Among 11 crystals of space group I4/m, which has an elastic constant C12 of 199.99 GPa, within 7.00 GPa? To find out, we calculated the elastic constant C12 of one candidate at a time with SevenNet-l3i5 in SevenNet. Earlier calculations give the formation energy of every candidate. These values are collected in the table below.

| candidate | formation energy (eV/atom) |
|---|---|
| CoNi2Pt12 | -0.05 |
| Co2NiPt12 | -0.07 |
| Ru4W | 0.02 |
| Hf5Se4 | -1.01 |
| VW4N5 | -0.21 |
| Sr4CaO5 | -2.76 |
| Ta4VN5 | -0.98 |
| Ta4C5 | -0.24 |
| CrNi4 | -0.08 |
| HfNbPb2O6 | -2.22 |
| Zr5Se4 | -1.18 |

For crystals of space group I4/m, earlier results indicate that the elastic constant C12 is mostly higher where the formation energy is higher. The choice of candidates follows this trend.

1. The search begins with Ru4W. Its elastic constant C12 is 233.79 GPa.
2. This is too high, so the next candidate should have a lower formation energy. We chose Ta4C5, with a formation energy of -0.24 eV/atom, which gives 131.13 GPa.
3. The linear estimate based on the last two results is a formation energy of about -0.07 eV/atom. We therefore calculated Co2NiPt12, whose formation energy of -0.07 eV/atom is the closest among those left, and obtained 202.60 GPa.

This crystal therefore meets the requirement, and no further candidates need to be calculated.